Objective: a strain normal to the plane of -0.28 % ± 0.03 % for SnSe (rock salt), reached by adjusting the biaxial strain in the (001) plane. Method: PBEsol, run in ABINIT 10.8.3. The available settings are limited to -2, -1, +1 and +2 %, and no runs are possible in between.

At -2 %, the first calculation yields 0.30 %.
Status: the value is too high. It is known that a crystal that is stretched in a plane usually gets thinner across it. Setting +1 % lies on the side this indicates, and its result is -0.13 %.
Fitting a straight line to the last two results puts the target near +2.0 %. A run at +2 %, the nearest available setting, yields -0.28 %.
This is within tolerance of the target, and the search ends.